The aim here is a volume per atom of 13.25 Å³ for NiPd2RuGe2 (P-6m2), to within 0.03 Å³, by adjusting the pressure. Each trial is a calculation with PBEsol in GPAW. Only the following settings can be computed: 0, 2.5, 5 and 7.5 GPa.

The first run, at 5 GPa, gives 13.34 Å³.

It is known that pressure lowers the volume per atom. Because the result obtained so far is too high, the next run uses 7.5 GPa, and it yields 13.20 Å³. The search ends without a match. Between 5 GPa and 7.5 GPa, which sit next to each other among the available settings, the result passes through 13.25 Å³, but neither run lands close enough. Of the two, 7.5 GPa comes nearest, at 13.20 Å³. Interpolating in a straight line suggests the target would be reached at about 6.6 GPa.